Among 12 crystals that contain iron, which one has a density of states near the Fermi level of 0.88 states/eV per atom, within 0.03 states/eV per atom? We calculate the density of states near the Fermi level one candidate at a time with LAK in VASP. The geometries used here come from an earlier relaxation with r2SCAN.

To guide the choice, this is the mean atomic mass of every candidate, already known:

| candidate | structure | mean atomic mass (u) |
|---|---|---|
| Fe2Sb | P4/nmm | 77.82 |
| Sc2Ga4FeGe2 | I4/mmm | 63.32 |
| Fe3Pt | Cu3Au type | 90.65 |
| BiFeO3 | cubic perovskite | 62.56 |
| LaAl2FeO6 | P4/mmm | 34.47 |
| Mg2Fe3Co3C2 | P-4m2 | 41.70 |
| BaYFe2O5 | P4/mmm | 46.44 |
| BaFe2AsP | I4mm | 70.98 |
| Ti6FeTeS | P-6 | 55.86 |
| FeNiPt2 | P3m1 | 126.17 |
| CrAl2FeCo4 | R-3m | 49.69 |
| SrYFe2O5 | P4/mmm | 40.91 |

Earlier results for crystals that contain iron show that a higher mean atomic mass mostly goes with a higher density of states near the Fermi level, and we use that to pick the next candidate.

First up is BaFe2AsP, which gives 0.56 states/eV per atom. Since that is too low, Fe2Sb, with a higher mean atomic mass of 77.82 u, is next. Result: 0.45 states/eV per atom. Contrary to the rule of thumb, Fe2Sb ends up further from the target. Clearly more than the mean atomic mass matters, but the search continues. We're below the target, so we pick FeNiPt2, whose mean atomic mass of 126.17 u is higher. That gives 0.96 states/eV per atom. We're above the target, so we pick Fe3Pt, whose mean atomic mass of 90.65 u is lower. That gives 0.88 states/eV per atom. So the search stops here, since this crystal is the one we were after, found after four runs.